Which of the crystals that contain niobium has the required longitudinal speed of sound

Which of 12 crystals that contain niobium has a longitudinal speed of sound of 6.356 km/s, within 0.060 km/s? We calculated the longitudinal speed of sound for one candidate at a time with MACE-MPA-0 in MACE. For each candidate, the volume per atom from earlier calculations is as follows:

| candidate | structure | volume per atom (Å³) |
|---|---|---|
| NbCoGe | half-Heusler | 15.751 |
| Li2TaNbO6 | P4/m | 11.724 |
| Zr3NbC2N2 | R-3m | 12.171 |
| TaNb5Co4Cu2 | I4/mmm | 14.528 |
| TaNbN2 | C2 | 10.913 |
| HfNbC2 | Imma | 11.943 |
| Hf2NbCN2 | I4mm | 11.667 |
| LuHf2NbO8 | Cmm2 | 12.898 |
| TiNbAl3Co3 | R-3m | 13.612 |
| Ta3Nb4VC2N6 | Cm | 10.867 |
| NbCo2Ir | P4/mmm | 13.221 |
| Nb8FeCoSi2 | P422 | 16.210 |

Earlier results for crystals that contain niobium suggest that the longitudinal speed of sound is mostly lower where the volume per atom is larger, and the search uses this as a guide. We began with TaNb5Co4Cu2, which gives 4.823 km/s. That is too low, so next is a crystal with a smaller volume per atom: Hf2NbCN2, at 11.667 Å³. It gives 6.380 km/s. That identifies the crystal sought, and no further candidates are needed.